# Which share of C replaced by Ge gives C (diamond) the volume per atom I want

This page records a search for the share of C replaced by Ge that brings the volume per atom of C (diamond) to 22.98 Å³ (tolerance 0.90 Å³), using MACE-MPA-0 in MACE. I have 0, 12.5, 50, 87.5 and 100 % to choose from when setting up runs, and nothing in between.

The first run, at 0 %, gives 5.72 Å³. The next run uses 50 % and gives 12.36 Å³. I chose it because the first run, made at the extreme setting, gave a result that was too low, so only settings on one side were left. Right direction, not far enough yet. Next is 100 %, giving 23.38 Å³. The target of 22.98 Å³ is met within the tolerance, and the search stops. For exactly 22.98 Å³, interpolation between the runs gives about 98.2 %.